Here the task is to find, among 12 films that contain oxygen, a crystal with a minimum direct gap of 2.129 eV, within 0.200 eV. The minimum direct gap is calculated in the unnamed code with r2SCAN, candidate by candidate.

From earlier calculations, the mean nearest-neighbour distances of the candidates are as follows.

```
candidate,crystal structure,film,mean nearest-neighbour distance (Å)
LaSO(110),Cmce,13.4 Å,2.234
SiGeO4(110),C222_1,5.0 Å,1.650
SrCaTi2O6(100),I-42m,5.5 Å,1.948
ThHfSi2O8(100),I-4m2,3.4 Å,1.714
MgTiO3(0001),R-3,13.9 Å,1.891
BaO2(001),I4/mmm,13.7 Å,1.878
Ag2O3(010),Fdd2,9.7 Å,1.973
InCuO2(11-20),R-3m,6.7 Å,1.895
KCaCO3F(11-20),P-6m2,10.3 Å,1.766
YNbO4(010),C2/c,10.9 Å,1.929
MgZnO2(010),Pmc2_1,11.2 Å,1.927
ScVO4(001),I4_1/a,5.3 Å,1.772
```

For films that contain oxygen, previous results indicate that the minimum direct gap is mostly smaller where the mean nearest-neighbour distance is larger. The search uses this to select candidates.

YNbO4(010) is taken first, with a result of 3.995 eV.

This is too high, so a crystal with a larger mean nearest-neighbour distance comes next: LaSO(110), with a mean nearest-neighbour distance of 2.234 Å. It gives 2.138 eV.

The value matches 2.129 eV within the tolerance, so this is the crystal sought.